The target is a Debye temperature of 482.9 K ± 20.0 K. Among 13 crystals that contain oxygen, candidates are calculated one by one using optB88-vdW (SIESTA 5.4.2). The mean nearest-neighbour distance of the candidates, known from previous calculations, is listed below.

<table>
<tr><th>candidate</th><th>structure</th><th>mean nearest-neighbour distance (Å)</th></tr>
<tr><td>Mg3ZnO4</td><td>P4/mmm</td><td>2.12</td></tr>
<tr><td>TiO2</td><td>P4_2/mnm</td><td>1.96</td></tr>
<tr><td>BaTaO3</td><td>cubic perovskite</td><td>2.23</td></tr>
<tr><td>Sc2AsPO8</td><td>I-4m2</td><td>1.73</td></tr>
<tr><td>LaGaO3</td><td>cubic perovskite</td><td>2.12</td></tr>
<tr><td>SrO</td><td>zinc blende</td><td>2.42</td></tr>
<tr><td>Si2CO6</td><td>C2</td><td>1.51</td></tr>
<tr><td>SrO</td><td>rock salt</td><td>2.59</td></tr>
<tr><td>ZrO2</td><td>P4_2/nmc</td><td>2.09</td></tr>
<tr><td>SrO</td><td>P6_3/mmc</td><td>2.47</td></tr>
<tr><td>CaTaO3</td><td>cubic perovskite</td><td>2.17</td></tr>
<tr><td>ZnCd3O4</td><td>Pm-3m</td><td>2.33</td></tr>
<tr><td>KTaO3</td><td>cubic perovskite</td><td>2.17</td></tr>
</table>

For crystals that contain oxygen, a lower Debye temperature is mostly found together with a larger mean nearest-neighbour distance, according to earlier results. Candidates are chosen accordingly.

1. For SrO (P6_3/mmc), the first candidate, the calculated Debye temperature is 291.2 K.
2. The result is too low. Next is a crystal with a smaller mean nearest-neighbour distance: Mg3ZnO4, with 2.12 Å. It gives 780.2 K.
3. The last two points, taken as linear, give a mean nearest-neighbour distance of about 2.33 Å for the target. The nearest remaining candidate, ZnCd3O4 with 2.33 Å, gives 401.3 K.
4. Assuming a straight line through the last two results, the target lies at a mean nearest-neighbour distance of about 2.28 Å. BaTaO3 (2.23 Å) is closest and yields 468.8 K.

The crystal therefore matches the target of 482.9 K within tolerance, after four runs.